Using PET-MAD-S 1.6+D3(BJ) in UPET 0.3.1, we calculate the volume per atom of 16 crystals of space group R-3 that contain oxygen one after the other until one of them comes within 0.300 Å³ of 13.668 Å³. Below are the candidates together with their known mean atomic mass.

| candidate | mean atomic mass (u) |
|---|---|
| Mg3WO6 | 35.27 |
| MgSnO3 | 38.20 |
| LiTaO3 | 47.18 |
| Li8TiO6 | 13.29 |
| Li8SnO6 | 18.01 |
| Na2MoSnO6 | 35.66 |
| Ca3WO6 | 40.01 |
| KTaO3 | 53.61 |
| Sr3WO6 | 54.27 |
| NaTaO3 | 50.39 |
| La2TiPbO6 | 62.89 |
| Ge2H2O3 | 27.90 |
| AlGaO3 | 28.94 |
| Li8HfO6 | 22.00 |
| Hf8O13 | 77.90 |
| MgTiO3 | 24.03 |

Among crystals of space group R-3 that contain oxygen, a higher mean atomic mass mostly goes with a larger volume per atom, according to earlier results. This guided which candidate to try next. We start with Hf8O13, which gives 13.990 Å³. Too high, so we move to a lower mean atomic mass. The candidate La2TiPbO6 has 62.89 u and gives 14.725 Å³. Here the result for La2TiPbO6 went against the trend in mean atomic mass, moving away from the target. We take this into account and continue. To bring the value down, we take Sr3WO6, which has a lower mean atomic mass (54.27 u). This gives 15.810 Å³. The result for Sr3WO6 moved away from the target, against the rule of thumb, so the mean atomic mass is not all that counts. We continue the search. Since the value is too high, the next choice is Ca3WO6, with a lower mean atomic mass of 40.01 u. Its result is 13.709 Å³. That matches the target of 13.668 Å³, and the search stops after four runs.